Using SevenNet-0 in SevenNet, we calculate the mean nearest-neighbour distance of 10 crystals that contain calcium one by one until one reaches 2.8427 Å within 0.0300 Å. The mean atomic mass of each candidate is already known:

```
candidate             mean atomic mass (u)
CaIn2SbP (P6_3mc)                       84
Ba2Na4SrCaBi4 (C2/m)                   111
SrCaV2O6 (P4/mmm)                       33
Ca2NbBiO6 (Pmm2)                        48
Ca2TiPbO6 (P4/mmm)                      43
CaZr2PbO6 (R3m)                         53
CaMgAsBr (Pmm2)                         55
Ca2Eu2As2O (Cmm2)                       79
Ca2VFeO6 (P4/mmm)                       28
CaMnIrP2 (I-4m2)                        70
```

The choice is guided by earlier results for crystals that contain calcium: there, a higher mean atomic mass mostly means a larger mean nearest-neighbour distance.

1. The first candidate is Ca2VFeO6, with a mean nearest-neighbour distance of 2.0399 Å.
2. This is too low, so next is a crystal with a higher mean atomic mass: Ca2Eu2As2O, with 79 u. It gives 2.6303 Å.
3. The result is below the target, so the next candidate has a higher mean atomic mass. CaIn2SbP, at 84 u, gives 2.8274 Å.

This crystal is therefore the one looked for. Search complete after three runs.